**Searching crystals of space group P3m1 for a chosen Debye temperature**

The task: find, among 9 crystals of space group P3m1, a crystal whose Debye temperature comes within 10.00 K of 417.06 K. MACE computes one candidate after the other with MACE-MPA-0. The table below shows the volume per atom of every candidate, taken from earlier calculations.

<table>
<tr><th>candidate</th><th>volume per atom (Å³)</th></tr>
<tr><td>GaB2P3</td><td>14.22</td></tr>
<tr><td>MgHgSe2</td><td>29.07</td></tr>
<tr><td>AlGa2As2P</td><td>22.56</td></tr>
<tr><td>CdCu7O8</td><td>12.14</td></tr>
<tr><td>YCuTeO</td><td>21.43</td></tr>
<tr><td>AlIn3N4</td><td>14.74</td></tr>
<tr><td>LuYO3</td><td>13.27</td></tr>
<tr><td>TiTa2VC2</td><td>12.96</td></tr>
<tr><td>Zr5Hf3N8</td><td>12.04</td></tr>
</table>

For crystals of space group P3m1, earlier results link the two properties in opposite directions: where the volume per atom is larger, the Debye temperature is mostly lower. That pattern steers the search.

We begin with MgHgSe2, which gives 180.10 K. The result falls short. The next candidate, YCuTeO, has a smaller volume per atom of 21.43 Å³ and yields 213.24 K. That is too low, so we pick a crystal with a smaller volume per atom: Zr5Hf3N8, with 12.04 Å³. It gives 564.47 K. Drawing a straight line through the latest two points, we expect the target at a volume per atom of about 15.98 Å³. AlIn3N4, with 14.74 Å³, is the nearest choice and returns 424.02 K. This crystal fits the target, and the search finishes after four runs.